The aim is to identify, among 14 crystals of space group P6_3/mmc, one whose maximum zone-centre phonon frequency without LO shift equals 630.58 cm⁻¹ within 20.00 cm⁻¹. Each candidate is calculated separately in the unnamed code using r2SCAN+D3(BJ)-ATM.

The table below shows the mean nearest-neighbour distance of each candidate, as obtained in earlier calculations.

| candidate | mean nearest-neighbour distance (Å) |
|---|---|
| InS | 2.52 |
| LaAgO2 | 2.13 |
| TaS2 | 2.47 |
| LiNbO2 | 2.11 |
| AlCuSe2 | 2.32 |
| MoS2 | 2.40 |
| LiO | 1.78 |
| LiScO2 | 1.85 |
| WSe2 | 2.53 |
| CuScO2 | 1.89 |
| ScAuO2 | 2.06 |
| YCuO2 | 1.92 |
| InTe | 2.82 |
| LaCuO2 | 1.95 |

Previous results for crystals of space group P6_3/mmc suggest that the maximum zone-centre phonon frequency without LO shift is mostly lower when the mean nearest-neighbour distance is larger, and the candidates are chosen accordingly.

LiO is taken as the starting candidate, and its maximum zone-centre phonon frequency without LO shift is found to be 841.93 cm⁻¹.

Too high, so ScAuO2 is tried next, with a larger mean nearest-neighbour distance of 2.06 Å. Its result is 700.27 cm⁻¹.

The straight line defined by the last two results meets the target at a mean nearest-neighbour distance of approximately 2.20 Å. The next calculation is therefore for LaAgO2, whose mean nearest-neighbour distance of 2.13 Å is the closest available, and it gives 627.44 cm⁻¹.

The deviation from the target is within the tolerance, which identifies this crystal as the one sought.